### Search for the biaxial strain in the (0001) plane that gives Al2GaN3 (P3m1) a target volume per atom

The question is at which biaxial strain in the (0001) plane the volume per atom of Al2GaN3 (P3m1) reaches 10.43 Å³, within 0.03 Å³. Calculations with PBEsol in VASP answer it. Calculations can be performed at -3, -2, -1 and 0 % and at no other setting.

The first run is made at 0 %. It gives 10.78 Å³.

The last result was too high. It follows from physics that stretching a crystal usually gives it more volume. The search accordingly proceeds to −1 %. The run gives 10.60 Å³.

A straight line through the last two runs reaches the target at about −1.9 %. The nearest available setting is −2 %. It gives 10.43 Å³.

This matches the target of 10.43 Å³ closely enough. The search ends.